**Zn2CdHgTe4 (R3m): density controlled by biaxial strain in the (0001) plane**

A series of PBEsol calculations with VASP was used to identify the biaxial strain in the (0001) plane at which the density of Zn2CdHgTe4 (R3m) comes to 6.19 g/cm³, within 0.01 g/cm³. Calculations are available only at the following settings: 0, +0.75, +1.5 and +2.25 %.

The search started at 0 % with a result of 6.36 g/cm³.

It is known that stretching a crystal usually lowers its density. As the value so far was too high, the search moved to +0.75 %, where the result was 6.30 g/cm³.

From a linear estimate based on the last two runs, the target should be reached near +2.12 %. The run at +2.25 %, the nearest available setting, gives 6.19 g/cm³.

At +2.25 %, the result of 6.19 g/cm³ lies within the tolerance, and the search ends after three runs.

The following table gathers the runs described above, arranged in the order in which they were made.

| strain (%) | density (g/cm³) |
|---|---|
| 0 | 6.36 |
| 0.75 | 6.30 |
| 2.25 | 6.19 |